# Matching a wanted shear modulus across crystals of four elements

Among 13 crystals of four elements, the aim is to find a crystal with a shear modulus of 92.18 GPa, within 6.00 GPa. Each candidate is calculated in turn, using PET-OMAD-S in UPET. The table below lists the mean nearest-neighbour distance of each candidate, as known from earlier calculations.

```
candidate   structure  mean nearest-neighbour distance (Å)
Zn2HgSeS2        Imm2                                 2.38
Ta6AlGeC4       P-6m2                                 2.28
NbWSi2C4         P3m1                                 1.94
Ba2NbAlO6       Fm-3m                                 2.14
Zn4CdSeS4         R3m                                 2.36
ScAl6GaN8          P1                                 1.90
LuBi2ClO4      P4/mmm                                 2.37
Mg2CdSeS2      Cmc2_1                                 2.48
In5AsP2N2          Cm                                 2.30
TiTa5Si3C3         Cm                                 2.24
AlIn3Sb3As       Amm2                                 2.69
Hf2Ta3V3C8         Pm                                 2.12
HfTiMo2C4        C2/m                                 2.14
```

For crystals of four elements, a larger mean nearest-neighbour distance has mostly been found together with a lower shear modulus in earlier results. The search uses this to decide which candidate to calculate next. Starting the search, NbWSi2C4 is calculated first and gives 38.01 GPa. Since the result lies below the target, a crystal with a smaller mean nearest-neighbour distance is taken next: ScAl6GaN8, at 1.90 Å, which gives 95.52 GPa. This crystal is therefore the one the search was looking for, and the search ends after two runs.